WO3 (ReO3 type): matching a target volume per atom by varying the biaxial strain in the (110) plane

The question was at which biaxial strain in the (110) plane the volume per atom of WO3 (ReO3 type) reached 14.00 Å³, within 0.02 Å³. We answered it with WC calculations in SIESTA. Runs were possible only at -0.8, 0, +0.8 and +1.6 %.

At 0 %, the first run gave 13.86 Å³. The current value was too low. The next step followed from the fact that stretching a crystal usually gives it more volume. We chose +1.6 %. It gave 14.13 Å³. A straight line through the last two runs reached the target at about +0.83 %. The nearest available setting was +0.8 %. It gave 14.00 Å³. This lay within the tolerance of the target, so we stopped.